Which of 13 crystals that contain magnesium has a maximum zone-centre phonon frequency without LO shift of 484.98 cm⁻¹, within 20.00 cm⁻¹? The maximum zone-centre phonon frequency without LO shift is calculated with SevenNet-0 in SevenNet, one candidate at a time.

Earlier calculations give the mean nearest-neighbour distance of each candidate:

\begin{tabular}{lrr}
\hline
candidate & structure & mean nearest-neighbour distance (Å) \\
\hline
MgO & rock salt & 2.1273 \\
MgHfN2 & P3m1 & 2.0770 \\
MgZn2GeO4 & P-42m & 2.0394 \\
Mg4SiSnO8 & F-43m & 1.8887 \\
MgNiO2 & P3m1 & 2.1088 \\
Mg5Cd2O7 & C2/m & 2.1083 \\
MgCdPt4 & P-6 & 2.8306 \\
MgZn2CuO4 & P-42m & 1.9923 \\
Mg6ZnS7 & R-3m & 2.5997 \\
MgZr3 & Pm-3n & 2.9146 \\
MgZnNF & P3m1 & 1.9563 \\
Mg2HfTiO6 & Fm-3m & 2.1103 \\
MgZn6O7 & Cm & 1.9999 \\
\hline
\end{tabular}

The choice is guided by earlier results for crystals that contain magnesium: a larger mean nearest-neighbour distance mostly means a lower maximum zone-centre phonon frequency without LO shift.

Start with Mg4SiSnO8: 746.07 cm⁻¹. The result is too high. MgO, with the larger mean nearest-neighbour distance of 2.1273 Å, follows and gives 326.44 cm⁻¹. By a straight line through the last two results, the target lies at a mean nearest-neighbour distance of about 2.0372 Å, so MgZn2GeO4 (2.0394 Å) is next: 473.33 cm⁻¹. This matches 484.98 cm⁻¹ within the tolerance, so this crystal is the one looked for.